We have 14 crystals of three elements, and we want to find one with a minimum direct gap of 2.375 eV, within 0.200 eV. The minimum direct gap is calculated with revPBE in ABINIT, one candidate at a time. These calculations did not relax the structures themselves. The structures had already been relaxed with PBE.

Before we start, it helps to look at the known mean atomic mass of each candidate, listed below.

| candidate | structure | mean atomic mass (u) |
|---|---|---|
| BPO4 | I-4 | 17.63 |
| BaPt2Te3 | P4_12_12 | 151.72 |
| TiSiO4 | P-6m2 | 23.32 |
| CdCuF3 | P2/m | 46.59 |
| AlGa2N3 | P3m1 | 34.74 |
| HfPbO3 | Amm2 | 86.74 |
| GaAl3N4 | Pm | 25.84 |
| HfSiO4 | I4_1/a | 45.10 |
| HfSnO4 | P-4m2 | 60.20 |
| CaCuF3 | P2/m | 32.12 |
| KIO4 | I4_1/a | 38.33 |
| Si4SnC5 | R3m | 29.11 |
| Sc3GaN4 | Pm | 32.58 |
| Y2GeS4 | I-4m2 | 54.10 |

Earlier calculations on crystals of three elements show a trend that guides our choice: crystals of this kind with a higher mean atomic mass mostly have a smaller minimum direct gap.

1. The first candidate is AlGa2N3. Its minimum direct gap comes out as 2.155 eV.
2. Too low. So the next pick has a lower mean atomic mass. Si4SnC5, with 29.11 u, gives 2.692 eV.
3. Since the value exceeds the target, the next candidate should have a higher mean atomic mass. The calculation for Sc3GaN4, whose mean atomic mass is 32.58 u, gives 1.452 eV.
4. Since the value is too low, a crystal with a lower mean atomic mass is chosen next. This is CaCuF3, with 32.12 u, and it gives 2.499 eV.

This matches the target of 2.375 eV, so this crystal is the one we were looking for. The search took four runs.